For CoSbS (P2_13), the biaxial strain in the (001) plane is sought at which the effective electron mass equals 4.55 mₑ within 0.04 mₑ. The search uses PBEsol as implemented in GPAW. Only the settings -2.4, -1.6, -0.8 and 0 % are available for these runs.

A first calculation at -2.4 % returns 4.47 mₑ. The first run was made at one end of the range of settings, and its value came out too low. Only settings on one side of it therefore remain, so -1.6 % was run next, giving 4.57 mₑ. The result is within tolerance, which concludes the search. By interpolation between the calculated points, the value would equal 4.55 mₑ at roughly -1.760 %.